Using PET-OMat-S in UPET, we search 12 crystals that contain tantalum for one with a density of 7.18 g/cm³, allowing a deviation of 0.20 g/cm³. Candidates are calculated one at a time.

The table below lists the mean atomic mass of each candidate, which is already known.

```json
[
  {"candidate": "TaNb3Mo2C3 (P3m1)", "mean atomic mass (u)": 76},
  {"candidate": "Ta2Nb3Mo (P-3m1)", "mean atomic mass (u)": 123},
  {"candidate": "Ta4V6SiPb (P-3m1)", "mean atomic mass (u)": 105},
  {"candidate": "Ta4V6GaSi (P-3m1)", "mean atomic mass (u)": 94},
  {"candidate": "Ta3VO10 (Amm2)", "mean atomic mass (u)": 54},
  {"candidate": "TaCr2WP4 (Amm2)", "mean atomic mass (u)": 74},
  {"candidate": "TaWSi2Ge2 (C2)", "mean atomic mass (u)": 94},
  {"candidate": "TaRe (Cmmm)", "mean atomic mass (u)": 184},
  {"candidate": "Y4TaN5 (I4)", "mean atomic mass (u)": 61},
  {"candidate": "HfTaNbVO8 (Cmm2)", "mean atomic mass (u)": 53},
  {"candidate": "Hf3TaSiGe (Aem2)", "mean atomic mass (u)": 136},
  {"candidate": "TaCoNiRu (Pmmm)", "mean atomic mass (u)": 100}
]
```

The choice of candidate is guided by earlier results for crystals that contain tantalum, in which a higher mean atomic mass mostly came with a higher density.

The first candidate is Ta4V6GaSi, with a density of 10.42 g/cm³. The value lies above the target. We therefore choose a crystal with a lower mean atomic mass, namely Y4TaN5 (61 u), which gives 7.31 g/cm³. Since this is close enough to 7.18 g/cm³, we have found the crystal and stop here after two runs.